### The strain along [100] under uniaxial stress at which TiNbV2O8 (Pmmm) reaches a chosen maximum atomic spin moment

Using LDA in SIESTA, we calculate the maximum atomic spin moment of TiNbV2O8 (Pmmm) at several values of the strain along [100] under uniaxial stress until it reaches 1.27 μB, within 0.01 μB. All structures had been relaxed with PBE before the properties were calculated with a different method. Calculations are available only at -1.6, -0.8, 0, +0.8 and +1.6 %, so the answer has to be chosen from among these settings.

At 0 %, the first run gives a value of 1.21 μB. Since the result is too low and a single point gives no direction, a second run at -0.8 % is needed. It yields 1.18 μB. Drawing a straight line through the last two results, we expect the target near +1.60 %. We therefore run at +1.6 %, the closest available setting, and obtain 1.27 μB. This meets the target of 1.27 μB within the tolerance, which ends the search.